The task is to find, among 11 crystals of four elements, a crystal with a transverse speed of sound of 3.5 km/s, within 0.1 km/s. We calculate the transverse speed of sound for one candidate after another, with PBEsol in VASP.

From earlier calculations, the mean nearest-neighbour distance of each candidate is already known. The values are listed below.

| candidate | structure | mean nearest-neighbour distance (Å) |
|---|---|---|
| Si2CSO | Cc | 1.78 |
| SrMnSeO6 | P312 | 1.90 |
| Sn4TeSe2S | Pmmm | 2.94 |
| Na2Ag2TeSe | P4mm | 2.88 |
| Ga3InCd2O8 | R-3m | 2.05 |
| BaGe2PbO6 | Fm-3m | 2.10 |
| YSc2GaN4 | P2/m | 2.22 |
| Na2Zn2SeC | P4mm | 2.45 |
| Zr2GeSnO8 | Cmm2 | 1.98 |
| Sc2GaCu3O6 | C2/m | 1.89 |
| Al4GaAs3P2 | I-4m2 | 2.41 |

Earlier results for crystals of four elements show that those with a larger mean nearest-neighbour distance mostly have a lower transverse speed of sound. We use this to guide the choice of candidates.

The first candidate is BaGe2PbO6, and its transverse speed of sound comes out as 3.7 km/s. We are above the target, and a crystal with a larger mean nearest-neighbour distance comes next: YSc2GaN4, at 2.22 Å. Its result is 4.7 km/s. The result for YSc2GaN4 moved away from the target, against the rule of thumb, so the mean nearest-neighbour distance is not all that counts. We continue the search. We are above the target, and a crystal with a larger mean nearest-neighbour distance comes next: Na2Ag2TeSe, at 2.88 Å. Its result is 1.6 km/s. The last two results give a linear estimate. The target should lie at a mean nearest-neighbour distance of about 2.48 Å. Among those left, Na2Zn2SeC is closest at 2.45 Å. It yields 2.2 km/s. That lies below the target, so we look for a smaller mean nearest-neighbour distance. The choice is Al4GaAs3P2, whose mean nearest-neighbour distance is 2.41 Å, and the result is 3.5 km/s. With this, the target of 3.5 km/s is met, and the search among the crystals ends.